The biaxial strain in the (0001) plane is sought at which SiC (P6_3mc) has an in-plane stress of -6.2 GPa within 0.6 GPa. Each run is an LDA calculation in ABINIT 10.8.3. Runs can be performed at -1, -0.5, +0.5 and +1 % and at no other setting.

The first run, at +1 %, gives 6.0 GPa. The current value is too high. It is known that more stretching needs more tensile stress, so the search moves to +0.5 % and obtains 3.0 GPa.

The last two runs, joined by a straight line, reach the target at about -1.03 %. The run at -1 %, the nearest setting, yields -6.5 GPa. This meets the target within the tolerance, and no further runs are needed.